# Which biaxial strain in the (001) plane brings the static permittivity of SiGeO4 (Cmmm) to a set value

At which biaxial strain in the (001) plane does SiGeO4 (Cmmm) have a static permittivity of 13.5, within 0.2? To find out, we run PBEsol calculations in VASP at several settings. Here the available settings are -3, -1.5, 0, +1.5 and +3 %, and results exist for no others.

At -1.5 %, the first run gives a value of 11.5. The value is below the target, but one run alone does not show the direction, so we try 0 % next and obtain 12.2. On a straight line through the last two points, the target lies at about +2.8 %. The closest setting we can use is +3 %, and there the result is 15.8. A straight line through the last two runs reaches the target at about +1.1 %. The nearest available setting is +1.5 %, which gives 13.5. Since this lies within the tolerance of the target value, we stop here, having made four runs in total.